The search covers 12 crystals of space group P3m1 and looks for a Fermi velocity of 8.333 ×10⁵ m/s ± 0.200 ×10⁵ m/s. Each candidate gets its own WC calculation in SIESTA. Already known for each candidate is the mean atomic mass, listed here:

| candidate | mean atomic mass (u) |
|---|---|
| ZrWN | 96 |
| VWN2 | 66 |
| InAuPdSb | 135 |
| InCuAg2 | 99 |
| AuPdSiSb | 113 |
| NbVC | 52 |
| MgGeSb2 | 85 |
| TiNbCN | 42 |
| HfTiCN | 63 |
| NbWC | 96 |
| NiAuSnSb | 124 |
| TaNbC | 95 |

The choice follows a trend seen in earlier results for crystals of space group P3m1. Those with a higher mean atomic mass mostly have a higher Fermi velocity. The first calculation treats HfTiCN and yields 4.081 ×10⁵ m/s. The result stays under the target. The next candidate, ZrWN, has a higher mean atomic mass (96 u) and gives 6.232 ×10⁵ m/s. A straight line through the last two results puts the target at a mean atomic mass of about 128 u. Of the remaining candidates, NiAuSnSb comes closest (124 u) and gives 7.133 ×10⁵ m/s. The value is too low. Next comes InAuPdSb, with a higher mean atomic mass of 135 u, and it gives 8.441 ×10⁵ m/s. This crystal meets the target of 8.333 ×10⁵ m/s. The search ends after four runs.